At which biaxial strain in the (110) plane does the volume per atom of PbO (P4/nmm) reach 21.8 Å³, within 0.1 Å³? We answer this with optB88-vdW calculations in VASP. Our setup supports runs at -1.5, 0, +1.5 and +3 % only.

We start at -1.5 % and obtain 20.1 Å³.

The current result is too low, and stretching a crystal usually gives it more volume. The next run therefore uses +1.5 % and yields 21.2 Å³.

A linear estimate from the last two runs puts the target near +3.1 %. We run at +3 %, the closest available setting, and obtain 21.8 Å³.

The target of 21.8 Å³ is met within the tolerance, so no further run is needed.

The table below gives each run in turn, in the order in which it was made.

| strain (%) | volume per atom (Å³) |
|---|---|
| -1.5 | 20.1 |
| 1.5 | 21.2 |
| 3 | 21.8 |